The task is to find the biaxial strain in the (110) plane at which the in-plane stress of LaYCu2Sb4 (P4mm) reaches -3.93 GPa, within 0.40 GPa. This is answered by calculations with PBEsol in the unnamed code. A run may be performed at each of the settings -2.4, -1.2, +1.2 and +2.4 %, but at no other setting.

A first run is made at +1.2 %. It gives 1.81 GPa. With the value too high, the choice of the next setting follows from physics: more stretching needs more tensile stress. The run at -2.4 % gives -3.94 GPa. The result agrees with the target of -3.93 GPa within the tolerance, so the search is complete after two runs. An interpolation between the runs places the exact value of -3.93 GPa at about -2.39 %.